At which pressure does CoPd (R-3m) have a volume per atom of 13.460 Å³, within 0.020 Å³? Calculations with SevenNet-0 in SevenNet 0.13.0 provide the answer. We cannot choose the setting freely, because runs are possible only at 0, 1.5, 3, 4.5 and 6 GPa.

At 3 GPa, the starting point, the result is 13.227 Å³.

Our current result is too low. We know from physics that pressure lowers the volume per atom. This points to 1.5 GPa as the next setting, and the calculation gives 13.340 Å³.

A linear estimate based on the last two runs places the target at roughly -0.1 GPa. At 0 GPa, the closest setting we can use, the result is 13.460 Å³.

This is within the tolerance of the target, so the search ends here.